# Finding the shear strain between [11-20] and [0001] that gives Ti4AlSnC2 (P-6m2) a chosen mean nearest-neighbour distance

The aim is a mean nearest-neighbour distance of 2.292 Å for Ti4AlSnC2 (P-6m2), within 0.002 Å, and the setting to vary is the shear strain between [11-20] and [0001]. Each run is a PBEsol calculation in VASP. Runs are possible at 0, +2.25, +4.5 and +6.75 %, and at no other settings.

To start, I take 0 % and get 2.305 Å. My first run used a setting at one end of the range, and the value came out too high. That leaves settings on one side only, so I try +2.25 % next, which gives 2.291 Å. This is close enough to the target of 2.292 Å, and the search ends after two runs. For exactly 2.292 Å, interpolation between the runs gives about +2.09 %.